**Pressure and the mean nearest-neighbour distance of Hf3TiO8 (Pmmm)**

r2SCAN calculations in VASP locate the pressure that gives Hf3TiO8 (Pmmm) a mean nearest-neighbour distance of 2.121 Å, within 0.001 Å. The available runs cover 0, 1.5, 3 and 4.5 GPa and no settings in between.

The search begins at 0 GPa, which gives 2.132 Å.

The current result is too high, and pressure usually brings the atoms closer together. The search therefore tries 3 GPa next and obtains 2.124 Å.

The straight line through the two latest runs hits the target at about 4.1 GPa. We take 4.5 GPa, the nearest setting, and obtain 2.121 Å.

This lies within the tolerance around the target of 2.121 Å, so the search stops after three runs.